The question is simple to state: what biaxial strain in the (0001) plane gives Al2O3 (R3m) a minimum direct gap of 4.172 eV, to within 0.030 eV? Calculations with PBE in Quantum ESPRESSO provide the answer. For this question, I am limited to -3, -2, -1 and 0 %.

At 0 % the calculation gives 3.978 eV. Since I began at an extreme setting and the value was too low, every remaining candidate lies on one side of it. I therefore move to -2 % and obtain 4.355 eV. If I draw a straight line through the last two results, it meets the target near -1.0 %. I run the closest available setting, -1 %, and obtain 4.164 eV. The result is close enough to the target, so I end the search after three runs.

Here, in the order in which I made them, are all the runs discussed so far.

```
strain (%),minimum direct gap (eV)
0,3.978
-2,4.355
-1,4.164
```